For Ga2TeS (P4/mmm), the aim is a change in volume per atom of −5.15 % within 0.20 %, reached by varying the pressure. The runs use LDA in CP2K. Calculations are available only at the settings 1, 2, 3 and 4 GPa.

The opening run is made at 1 GPa and gives −1.39 %. The value from the first run, made at the end of the available range, is too high. The search accordingly moves to the settings that remain on one side, beginning with 2 GPa, which gives −2.69 %.

A linear estimate from the last two results places the target near 3.9 GPa. The closest setting available, 4 GPa, yields −5.01 %. The target of −5.15 % is thereby met within the tolerance, and the search ends after three runs.